This search sought the biaxial strain in the (11-20) plane giving ZnS (P6_3mc) a minimum direct gap of 2.735 eV, within 0.005 eV. All runs used r2SCAN with the unnamed plane-wave code. Runs were possible only at -0.8, 0, +0.8 and +1.6 %.

A first calculation at +0.8 % returned 2.625 eV. Since the result was too low and the direction was not yet known, a run at −0.8 % was added. It returned 2.745 eV.

The target lay between the results at −0.8 % and +0.8 %, so the next run was at 0 %, between them. It gave 2.721 eV. No available setting satisfied the tolerance. The two neighbouring runs, −0.8 % and 0 %, enclosed 2.735 eV between them. The nearer result belonged to −0.8 % (2.745 eV), and linear interpolation indicated about −0.47 %.